This entry records a search among 11 single layers for an electron affinity of 3.5 eV, within 0.1 eV. I run r2SCAN+rVV10 in VASP 6.6.1 for one candidate at a time. I used structures relaxed with r2SCAN as input for these calculations. The band gap of each candidate is known from earlier calculations:

\begin{tabular}{lr}
\hline
candidate & band gap (eV) \\
\hline
HfSn3S8 & 1.177 \\
ZnI2 & 3.275 \\
CdI2 & 3.163 \\
ScTeCl & 2.324 \\
FeCl3 & 1.234 \\
Hf2Se3S & 1.137 \\
SnAsSe & 2.037 \\
Hf3Te2Se3S & 0.386 \\
HfS2 & 1.689 \\
GeAsSe & 2.224 \\
PbAsSe & 0.966 \\
\hline
\end{tabular}

I rely on a trend seen in earlier results for single layers: those with a larger band gap mostly have a smaller electron affinity.

Starting with Hf2Se3S, I obtain an electron affinity of 5.0 eV.

To bring the value down I go to a larger band gap: ScTeCl at 2.324 eV gives 4.9 eV.

That is too high, so I take a crystal with a larger band gap: ZnI2, with 3.275 eV. It gives 3.1 eV.

Going by a straight line through the last two results, the target lies near a band gap of 3.064 eV. The closest remaining candidate is CdI2, at 3.163 eV, which gives 3.5 eV.

That matches the target of 3.5 eV, so the search ends here after four runs.